# Finding the strain along [0001] under uniaxial stress that gives Sc2Fe17C3 (R-3m) a set density

The task was to find the strain along [0001] under uniaxial stress that brought the density of Sc2Fe17C3 (R-3m) to 6.91 g/cm³, within 0.01 g/cm³. Calculations were done with SevenNet-l3i5 in SevenNet. Only the settings -1.2, 0, +1.2 and +2.4 % were accessible to the calculations.

A first run at 0 % gave 6.96 g/cm³. Because stretching a crystal usually lowers its density, and the value so far was too high, we moved to +1.2 %. It gave 6.91 g/cm³. The value was within the tolerance, which ended the search.